This brief looks for the biaxial strain in the (0001) plane at which NiPd (R-3m) has a density of 10.49 g/cm³, to within 0.02 g/cm³. The calculations use MEAM and are run with LAMMPS 22 Jul 2025. For reference, the available settings are -1.5, -0.75, 0, +0.75 and +1.5 %, and no others.

We begin at 0 %, which gives 10.40 g/cm³.

A value that is too low calls for a change of setting, and stretching a crystal usually lowers its density. The next choice is -1.5 %, with a result of 10.59 g/cm³.

The last two points define a straight line that meets the target at about -0.71 %. At -0.75 %, the closest available setting, the value is 10.49 g/cm³.

This falls within the tolerance, so the search is complete.